For NbN (NiAs type), the basal-plane product of resistivity and mean free path is to be brought to 24.879 ×10⁻¹⁶ Ω m², within 0.200 ×10⁻¹⁶ Ω m², by varying the biaxial strain in the (0001) plane. Calculations with PBEsol in VASP 6.6.1 supply the values. Calculations are available only at -2, -1, 0, +1 and +2 %.

The first run, at −2 %, gives 26.619 ×10⁻¹⁶ Ω m².
A value too high at the extreme setting leaves settings on one side only. Of these, 0 % comes next. Its result is 23.846 ×10⁻¹⁶ Ω m².
The last two runs, joined by a straight line, meet the target near −0.7 %. Of the available settings, −1 % is closest. It gives 25.001 ×10⁻¹⁶ Ω m².
The target is reached at −1 %, which gives 25.001 ×10⁻¹⁶ Ω m².